Among 13 films that contain lithium, one with an electron affinity of 1.388 eV, within 0.100 eV, is sought. Candidates are calculated one at a time with LAK in VASP. Before these calculations, all structures had been relaxed with PBEsol. The table lists the band gap of each candidate from earlier calculations.

| candidate | crystal structure | film | band gap (eV) |
|---|---|---|---|
| Li2ZrF6(10-10) | P-31m | 12.9 Å | 7.5 |
| Li3ICl2(100) | I4/mmm | 11.6 Å | 3.7 |
| LiAlO2(001) | P4_12_12 | 9.4 Å | 4.4 |
| Li4NF(001) | I4_1/a | 9.8 Å | 0.9 |
| LiCuO2(100) | C2/m | 12.5 Å | 0.7 |
| LiCoO2(11-20) | R-3m | 7.0 Å | 0.4 |
| Li4PCl(11-20) | R-3m | 10.5 Å | 1.6 |
| LiBeBO3(010) | P-1 | 11.9 Å | 5.2 |
| LiI(001) | rock salt | 5.9 Å | 5.1 |
| LiInTe2(11-20) | P3m1 | 9.0 Å | 1.7 |
| LiGaO2(100) | Pna2_1 | 13.5 Å | 2.6 |
| LiAg2BrCl2(11-20) | P3m1 | 7.7 Å | 2.8 |
| LiCl(001) | rock salt | 12.8 Å | 6.8 |

Earlier results for films that contain lithium show that those with a larger band gap mostly have lower values of electron affinity. This guides the choice. Calculated first, Li3ICl2(100) gives 1.665 eV. This is more than the target, which points toward a larger band gap. LiAlO2(001), with 4.4 eV, gives 2.246 eV. Moving to LiAlO2(001) took the result away from the target, so the band gap is only a rough guide. The search goes on. Being too high, this pointed to a crystal with a larger band gap. The choice was LiBeBO3(010), with 5.2 eV, and it gave 1.254 eV. By a straight line through the last two points, the target lies at a band gap near 5.1 eV. The closest candidate left, LiI(001) at 5.1 eV, yields 1.318 eV. Being close enough to 1.388 eV, this crystal ends the search.